The aim was to find, among 11 crystals that contain boron, a crystal whose band gap equals 5.452 eV to within 0.200 eV. Each candidate was calculated in turn using r2SCAN0 in VASP 6.6.1. All calculations were carried out on structures relaxed beforehand with PBEsol. The mean atomic mass, which is already known for every candidate, is listed below.

```
candidate	mean atomic mass (u)
KB3H3 (Fm-3m)	11
BaTiB2O6 (R-3)	30
CsKB6H6 (F-43m)	17
CsB3H3 (Fm-3m)	24
AlBN2 (P-4m2)	16
AlBSb2 (P-4m2)	70
B4AsN3 (P-43m)	20
AlIn4BN6 (P3m1)	48
SrTi2B2O7 (R32)	26
AlIn4BP6 (P3m1)	57
AlIn4BAs6 (P3m1)	79
```

Among crystals that contain boron, earlier results show that a higher mean atomic mass generally goes with a smaller band gap. This trend guided the choice of candidates. The first candidate, KB3H3, gave a band gap of 6.936 eV. The result lies above the target. The next candidate, SrTi2B2O7, has a higher mean atomic mass (26 u) and gave 1.702 eV. A linear estimate based on the two latest results puts the target near a mean atomic mass of 15 u. The nearest remaining candidate is AlBN2, with 16 u, which yielded 5.501 eV. This crystal thus satisfies the target of 5.452 eV and concludes the search.